The aim was to find the strain along [100] under uniaxial stress at which the mean nearest-neighbour distance of GaAlAs2 (P-4m2) reached 2.4312 Å, within 0.0001 Å. Each run was an LDA calculation in Quantum ESPRESSO. The settings open to the runs were limited to -1, -0.5, 0, +0.5 and +1 %.

The search began at -0.5 %, which gave 2.4269 Å.
At this point the result was too low. It is known that stretching a crystal usually moves its atoms apart, so the search moved to 0 %. This gave 2.4306 Å.
The step had been in the right direction but too short. A run at +0.5 %, further along, gave 2.4310 Å.
Continuing the same way, the next run was made at +1 %, giving 2.4313 Å.
Since this lay within the tolerance, the search was complete.
Interpolating between the runs put exactly 2.4312 Å at about +0.833 %.